## Which share of Pb replaced by Cd gives PbS (rock salt) the density we want?

Calculations with PBEsol, run in the unnamed code, are used here to find the share of Pb replaced by Cd that brings the density of PbS (rock salt) to 6.1 g/cm³ within 0.1 g/cm³. The search is confined to 0, 16.7, 50, 83.3 and 100 %, as these are the only settings at which runs can be made.

A first calculation is made at 0 %. It returns 7.7 g/cm³.
With the first run at a limit of the range and its value too high, the remaining candidates all lie on one side. Trying 16.7 % next gives 7.5 g/cm³.
Closer, but not close enough. Pushing on to 83.3 % gives 6.5 g/cm³.
Heading the right way but not yet there, the next calculation goes on to 100 %. It returns 6.1 g/cm³.
This run at 100 % gives 6.1 g/cm³, close enough to 6.1 g/cm³. The search took four runs.

For reference, the following table collects each run from the account above, in the order it was done.

| share replaced (%) | density (g/cm³) |
|---|---|
| 0 | 7.7 |
| 16.7 | 7.5 |
| 83.3 | 6.5 |
| 100 | 6.1 |